This report tracks a search: we vary the biaxial strain in the (010) plane for ZnCdSn4O10 (Amm2) until its strain normal to the plane reaches -2.004 % within 0.200 %, calculating with LDA in CP2K. We restrict the search to -2, -1, +1 and +2 %, since the setup allows runs at these settings only.

We begin with a run at -2 %, which gives 2.151 %. The result so far is too high. Since a crystal that is stretched in a plane usually gets thinner across it, the search moves to +1 %, which gives -1.034 %.

Drawing a straight line through the last two results, we expect the target at about +1.9 %. The closest setting we can use is +2 %, which gives -2.056 %. This falls within the tolerance, which completes the search in three runs.